It is asked which of 10 crystals of space group I-4m2 has a density of 5.116 g/cm³, within 0.200 g/cm³. The density is calculated with AM05 in VASP 6.6.1 for one candidate at a time. For all candidates the mean atomic mass is known in advance. The values are given in the following table.

| candidate | mean atomic mass (u) |
|---|---|
| PbBi2Te4 | 162.2 |
| TiSnO4 | 38.4 |
| GaB2PN2 | 25.1 |
| NbWMo2Si8 | 57.8 |
| AlCuAg2 | 76.6 |
| TiVO4 | 27.1 |
| ZrTiO4 | 33.8 |
| AlCuAu2 | 121.1 |
| Ga3AsN2 | 52.0 |
| AlCuRu2 | 73.2 |

In earlier results for crystals of space group I-4m2, the density mostly rises with the mean atomic mass, a higher mean atomic mass going with a higher density. This trend guides the selection. The search begins with TiVO4, and its density is found to be 4.078 g/cm³. To raise the result, a crystal with a higher mean atomic mass is required, and TiSnO4, with 38.4 u, is selected. It gives 5.007 g/cm³. With this, the crystal that was sought has been found.